In this example, runs with PBEsol in VASP 6.6.1 are made at different settings of pressure until the effective hole mass of Al2Ga2GeO8 (C2/m) lies within 0.020 mₑ of 2.613 mₑ. Runs can be carried out at 0, 1.5, 3 and 6 GPa, and at no other setting.

We begin at 0 GPa, which yields 2.961 mₑ. An extreme setting was used first, and the value it produced is above the target. Because no setting lies further out, the search proceeds inward to 1.5 GPa, which gives 2.901 mₑ. The change was in the right direction but too small. Going on to 3 GPa gives 2.815 mₑ. The last two results, joined by a straight line, meet the target at about 6.5 GPa. At 6 GPa, the available setting closest to this, the result is 2.610 mₑ. The target is reached within the tolerance after four runs, and the search ends here.